This section describes how I searched 8 crystals that contain hydrogen for an effective electron mass of 1.47 mₑ (within 0.04 mₑ), computing the effective electron mass for each candidate in turn with vdW-DF-cx in SIESTA. I took the geometries from a prior relaxation with r2SCAN. For reference, the candidates and their minimum direct gap, known from earlier calculations, are:

```
candidate         minimum direct gap (eV)
LuGe3H3O6 (R3m)                      2.27
CaGeH2O4 (I-42d)                     4.43
InGe3H3O6 (R3m)                      2.50
SrGeH2O4 (I-42d)                     4.41
YGe3H3O6 (R3m)                       2.25
GePbH2O4 (I-42d)                     4.05
ScGe3H3O6 (R3m)                      2.28
BaGeH2O4 (I-42d)                     4.46
```

In earlier results for crystals that contain hydrogen, the ones whose minimum direct gap is larger mostly have an effective electron mass that is smaller. This trend, which I apply only within crystals that contain hydrogen, guided the choice.

The effective electron mass of BaGeH2O4, the first candidate, is 0.42 mₑ. The value is below the target. Moving to a smaller minimum direct gap, I calculated InGe3H3O6, whose minimum direct gap is 2.50 eV, and found 1.50 mₑ. The search therefore ends here, with this crystal as the one sought.